### Finding a target density in crystals of three elements

Among 10 crystals of three elements, we look for a density of 4.5 g/cm³ within 0.3 g/cm³. Candidates are run one after another, with PET-MAD-S 1.6 in UPET 0.3.1. For all candidates, the mean atomic mass is known in advance:

| candidate | structure | mean atomic mass (u) |
|---|---|---|
| Y2PCl3 | P4/mmm | 52.5 |
| Li8SnO6 | P6_3cm | 18.0 |
| Sc3B5As8 | Pm | 49.3 |
| SiSn3C4 | P-43m | 54.0 |
| Cu2AgSn | Heusler | 88.4 |
| Ga2SbP | Ima2 | 73.0 |
| Rb2ClF | Pma2 | 56.3 |
| Y3TaO7 | C222_1 | 50.9 |
| GaInTe2 | R-3m | 109.9 |
| Ta2Nb3C5 | R-3m | 70.1 |

Earlier results for crystals of three elements show that a higher mean atomic mass mostly goes with a higher density. This guides the choice. The first candidate is Cu2AgSn. Its density comes out as 9.4 g/cm³. Since the result is too high, the next candidate has a lower mean atomic mass: Sc3B5As8, at 49.3 u, giving 4.6 g/cm³. That matches 4.5 g/cm³. The search ends after two runs.